Among 14 crystals that contain sulfur, we search for one whose density is 5.16 g/cm³ within 0.10 g/cm³. The candidates are calculated one by one with PW91, using SIESTA 5.4.2. For every candidate we already know the mean atomic mass, as listed below.

```
candidate   structure  mean atomic mass (u)
Ca2Ti2SO5        Amm2                  28.8
Zn2SeS           P3m1                  60.4
Cd2SeS           P3m1                  84.0
Mg6ZnS7          R-3m                  31.1
Ge8Se5S3         C2/m                  67.0
Cd2SeS           R-3m                  84.0
Pb6SeS5         P-6m2                 123.5
TiS           WC type                  40.0
Hg2SeS           P3m1                 128.1
PbSnS2           Pmm2                  97.5
BaPb3S2O10         Cm                  61.4
Cd3TeSeS         P3m1                  96.0
Cu2ZnSnS4         I-4                  54.9
Mg2HgSeS2        Imm2                  65.4
```

To choose among the candidates, we relied on a trend seen in earlier results for crystals that contain sulfur: a higher mean atomic mass mostly comes with a higher density.

First we calculate Pb6SeS5 and obtain 6.06 g/cm³. To bring the value down, we take PbSnS2, which has a lower mean atomic mass (97.5 u). This gives 6.12 g/cm³. With PbSnS2 the value went the wrong way, contrary to the rule of thumb. This shows that the mean atomic mass alone does not decide the result, and the search goes on. Since the value is too high, the next choice is Ge8Se5S3, with a lower mean atomic mass of 67.0 u. Its result is 4.96 g/cm³. Since the value is too low, the next choice is Cd2SeS (P3m1), with a higher mean atomic mass of 84.0 u. Its result is 5.09 g/cm³. This crystal is the one the search was after. Finding it took four runs in total.